Search over biaxial strain in its plane for a target film height in ScSbTe2Se (single layer)

This record follows a search for the biaxial strain in its plane that brings the film height of ScSbTe2Se (single layer) to 6.788 Å, within 0.020 Å. All runs used PBEsol in GPAW. Keep in mind that runs exist for -2.4, -1.2, 0, +1.2 and +2.4 % only.

The search begins with a run at -2.4 %. The result is 6.993 Å. The first run was made at an extreme setting, and the result was above the target. Only one side of the range is left to try. With -1.2 % the value is 6.910 Å. A linear estimate from the last two runs puts the target near +0.6 %. We use the closest available setting, 0 %, and get 6.826 Å. The value moved toward the target, though not far enough. A run further on, at +2.4 %, gives 6.653 Å. The target lies between the results at 0 % and +2.4 %, so the next run is at +1.2 %, between the two. It gives 6.740 Å. For the settings available, 6.788 Å cannot be hit. It lies between the results of the neighbouring settings 0 % and +1.2 %, and neither is within the tolerance. The nearest result is 6.826 Å, from 0 %. Drawing a straight line between the two gives about +0.5 % for the target.